We seek, among 11 crystals of two elements, a crystal whose elastic constant C11 equals 50.19 GPa to within 10.00 GPa. Each candidate is computed in turn with vdW-DF-cx in SIESTA.

The table below lists the volume per atom of each candidate, known from earlier calculations.

| candidate | structure | volume per atom (Å³) |
|---|---|---|
| MgSe | rock salt | 21.0 |
| SnO2 | fluorite | 11.4 |
| FeRh | CsCl type | 13.2 |
| GeSn2 | fluorite | 28.1 |
| LuMg | CsCl type | 25.0 |
| Cd6Mo | Fm-3m | 21.0 |
| MgSe | wurtzite | 27.0 |
| ZrO2 | P4_2/nmc | 11.2 |
| Mg2Sn | antifluorite | 26.2 |
| HfTe2 | CdI2 type | 29.8 |
| SnTe | rock salt | 32.2 |

Among crystals of two elements, a larger volume per atom has mostly gone with a lower elastic constant C11 in earlier results. The choice of candidates follows this trend. The calculation for Cd6Mo comes first and returns 115.50 GPa. Next is LuMg, whose volume per atom of 25.0 Å³ is larger. Its result is 55.94 GPa. Matching the target of 50.19 GPa, this crystal is the one sought, found after two runs.